### Search among crystals of space group P3m1 for a wanted minimum direct gap

The task was to find which of 13 crystals of space group P3m1 had a minimum direct gap of 2.27 eV, within 0.07 eV. The minimum direct gap was calculated with r2SCAN+D3(BJ) in GPAW for one candidate at a time.

The mean nearest-neighbour distance of each candidate was already known from earlier calculations and is listed below.

| candidate | mean nearest-neighbour distance (Å) |
|---|---|
| BiSbTe3 | 3.060 |
| MgCdSeS | 2.519 |
| Ga3AlAs4 | 2.446 |
| CdHgSeS | 2.569 |
| Mo2Se3S | 2.485 |
| AlIn2Sb3 | 2.731 |
| Al3AsP2 | 2.376 |
| In3AsP2 | 2.556 |
| MgSiN2 | 1.777 |
| ZrSnS4 | 2.564 |
| Zn3HgSe2S2 | 2.399 |
| AlIn2As3 | 2.532 |
| Ga3AsP2 | 2.374 |

We used a trend seen in earlier results for crystals of space group P3m1: a larger mean nearest-neighbour distance mostly went with a smaller minimum direct gap.

In3AsP2 was taken first, and its minimum direct gap came out at 0.70 eV. Because the last result was too low, MgSiN2, with a smaller mean nearest-neighbour distance of 1.777 Å, was calculated next and gave 2.25 eV. That result matched 2.27 eV within the tolerance, so the search stopped after two runs.